The aim is to identify the share of S replaced by Se for which WMoTe2S2 (single layer) exhibits a lattice parameter b of 5.9598 Å within 0.0060 Å. The calculations employ r2SCAN as implemented in VASP 6.6.1. The available runs are restricted to settings of 0, 25, 50, 75 and 100 %.

An initial calculation at 50 % yields 5.8930 Å. This value is too low, and since a single run does not indicate the direction of change, a second run is made at 25 %. It gives 5.8630 Å.

The result departed further from the target, so 75 %, on the other side, is tried next. It returns 5.9243 Å. The change was in the correct direction yet insufficient. Continuing to 100 % yields 5.9561 Å. The value thus meets the target of 5.9598 Å within the stated tolerance, and the search ends here after four runs.

For reference, the complete sequence of runs is given in the following table.

```
share replaced (%)   b (Å)
50                  5.8930
25                  5.8630
75                  5.9243
100                 5.9561
```